Which of 13 films that contain iodine has an electron affinity of 2.7 eV, within 0.1 eV? To answer this, we calculated the electron affinity of the candidates one at a time, with PBEsol in VASP 6.6.1. As a starting point, the band gap of each candidate, obtained in earlier calculations, is given in the table below.

```
candidate	crystal structure	film	band gap (eV)
LiI(110)	rock salt	6.3 Å	3.242
CsPbI3(010)	Pnma	9.5 Å	2.696
RbKIBr(110)	P4/mmm	13.8 Å	4.049
Rb2IBr(110)	P4/mmm	17.7 Å	3.985
Sn2IF3(110)	Cmcm	12.2 Å	2.635
Cs2NaScI6(110)	Fm-3m	12.6 Å	2.011
CsK2I3(110)	–	10 Å, K at the surface	2.908
BaI2(001)	Pnma	5.3 Å	4.141
CsRbSiI5Br(010)	Imm2	4.0 Å	1.014
AgAsPI(110)	Pmm2	5.5 Å	0.338
CsI3(001)	Pnma	10.1 Å	1.899
Cs2SnI6(111)	Fm-3m	6.7 Å	0.567
Na2Li3I5(001)	–	15 Å, Na at the surface	4.055
```

Earlier results for films that contain iodine show that those with a larger band gap mostly have a smaller electron affinity, and this was used to guide the choice of candidates. Our starting point was Rb2IBr(110), for which the calculation gave 1.8 eV. Since the value lay below the target, the next candidate was CsK2I3(110), which has a smaller band gap of 2.908 eV, and its calculation returned 2.3 eV. Drawing a straight line through the two most recent results points to a band gap of roughly 2.046 eV. Among the candidates left, Cs2NaScI6(110) lies closest, at 2.011 eV, and its calculation returned 3.7 eV. From a linear estimate based on the last two results we expected the target near a band gap of 2.652 eV, so we took Sn2IF3(110), the closest remaining candidate at 2.635 eV, and obtained 2.7 eV. That matches the target of 2.7 eV, and the search was complete.